At which biaxial strain in the (001) plane does the band gap of BaTiO3 (I4/m) come to 2.806 eV, within 0.010 eV? We answer this with calculations using AM05 in SIESTA. The structures come from a prior relaxation with r2SCAN. Runs are possible only at -2, -1, 0, +1 and +2 %, and the search therefore stays within this set.

Starting at +2 %, we find 2.897 eV. The value from the first run is too high. That run used an extreme setting, so the search moves to the one side left open and tries +1 %. The result is 2.830 eV. The direction is right and the step too small. We run next at 0 %, which yields 2.764 eV. The target of 2.806 eV lies between the results for the neighbouring settings 0 % and +1 %, but neither result falls within the tolerance. The closest is +1 % with 2.830 eV. A straight line between the two results reaches the target at about +0.6 %.